### A screen of crystals of three elements for a chosen effective electron mass

Among 9 crystals of three elements, we looked for one with an effective electron mass of 0.191 mₑ, within 0.040 mₑ. The effective electron mass was calculated with RPBE in VASP 6.6.1, candidate by candidate. Before these calculations, the structures were relaxed with r2SCAN. The table shows the band gap of the candidates, as found in earlier calculations.

| candidate | structure | band gap (eV) |
|---|---|---|
| Zn2CdS3 | P3m1 | 1.624 |
| ScBN2 | R3m | 2.643 |
| YNbO4 | Cmmm | 2.356 |
| LaNbO4 | Cmmm | 2.085 |
| Ge3Sn3N8 | C2 | 0.642 |
| InBN2 | R3m | 0.912 |
| La2Zr2O7 | Fd-3m | 4.096 |
| LuNbO4 | Cmmm | 2.363 |
| K4ZnP2 | C222_1 | 1.356 |

Among crystals of three elements, a larger band gap had mostly gone with a larger effective electron mass in earlier results. We used this to choose.

The search began with K4ZnP2, which gave 0.270 mₑ.

Above the target. A crystal with a smaller band gap was needed. We took InBN2 (0.912 eV), which gave 0.173 mₑ.

This crystal met the target of 0.191 mₑ. The search ended.